I looked for the biaxial strain in the (100) plane at which the mean nearest-neighbour distance of Al2GaN3 (I4/mmm) comes to 2.0062 Å, within 0.0020 Å, using PBE in GPAW 26.7.0. The setup allows runs at -2.25, -1.5, -0.75 and 0 % and at no other settings.

At 0 %, the first run gives 2.0427 Å. The value so far is too high. Since stretching a crystal usually moves its atoms apart, the next run was −1.5 %, which gave 2.0189 Å.

Drawing a straight line through the last two results puts the target near −2.30 %. I ran the nearest setting, −2.25 %, and got 2.0058 Å. This meets the target of 2.0062 Å within the tolerance, and the search stops after three runs.